## Candidates among crystals that contain calcium for a specified band gap

Which of 8 crystals that contain calcium has a band gap of 4.4 eV, within 0.1 eV? I calculate the band gap one candidate at a time with revPBE in PySCF. The crystal structures were relaxed beforehand with PBE.

The table shows the mean atomic mass, which is known for all candidates.

<table>
<tr><th>candidate</th><th>structure</th><th>mean atomic mass (u)</th></tr>
<tr><td>Ca4SeCI2</td><td>C2/m</td><td>63.1</td></tr>
<tr><td>Ca2SeSO6</td><td>Pmn2_1</td><td>28.7</td></tr>
<tr><td>Ca4TeCI2</td><td>C2/m</td><td>69.2</td></tr>
<tr><td>CaSeO3</td><td>Pnma</td><td>33.4</td></tr>
<tr><td>CaMnSi</td><td>P4/nmm</td><td>41.0</td></tr>
<tr><td>CaTiO3</td><td>cubic perovskite</td><td>27.2</td></tr>
<tr><td>CaSO3</td><td>Pnma</td><td>24.0</td></tr>
<tr><td>Ca2ZrTiO6</td><td>P4/mmm</td><td>31.5</td></tr>
</table>

Guide for the choice: in earlier results for crystals that contain calcium, crystals with a higher mean atomic mass have mostly had a smaller band gap. My first run is for CaTiO3. The band gap is 1.9 eV. Below the target, so the next candidate should have a lower mean atomic mass. CaSO3, at 24.0 u, gives 4.4 eV. The result is close enough to 4.4 eV. I take this crystal as the answer.